At which biaxial strain in the (0001) plane does the minimum optical phonon frequency of CrC (WC type) reach 368.8 cm⁻¹, within 4.0 cm⁻¹? Calculations with MACE-MPA-0 in MACE 0.3.16 are used to answer this question. Calculations are available only at the following settings: -3, -2, -1 and 0 %.

The first run, at -1 %, gives 397.5 cm⁻¹. This is too high, and a single run does not show which way to go, so a second run is made at 0 %. It gives 368.3 cm⁻¹.

That meets the target: at 0 %, the value is 368.3 cm⁻¹, and the search ends after two runs. If the value is interpolated between runs, 368.8 cm⁻¹ itself corresponds to roughly -0.02 %.